The task is to identify which of 9 crystals of space group Pmc2_1 has a minimum direct gap of 1.789 eV, within 0.090 eV. The minimum direct gap is calculated with PBE0@PBE in GPAW, one candidate at a time. The crystal structures used in these calculations had previously been relaxed with rev-vdW-DF2.

Known values of the mean atomic mass are listed for each candidate in the table below.

| candidate | mean atomic mass (u) |
|---|---|
| GeSnTeSe | 99.5 |
| WCl2O2 | 57.3 |
| GePbS2 | 86.0 |
| GeSnS2 | 63.9 |
| WMoTe3S | 115.8 |
| SrGeS2 | 56.1 |
| WMoO6 | 47.0 |
| Sn2SeS | 87.1 |
| Ge2TeSe | 88.0 |

In earlier results for crystals of space group Pmc2_1, the crystals with a higher mean atomic mass mostly have a smaller minimum direct gap. The search makes use of this.

The first calculation, for GePbS2, gives 2.402 eV. This is too high, so a crystal with a higher mean atomic mass is taken next. The choice is GeSnTeSe, with a mean atomic mass of 99.5 u, and it gives 1.757 eV. This result matches the target within the tolerance, so the crystal is the one being looked for. The search required two runs.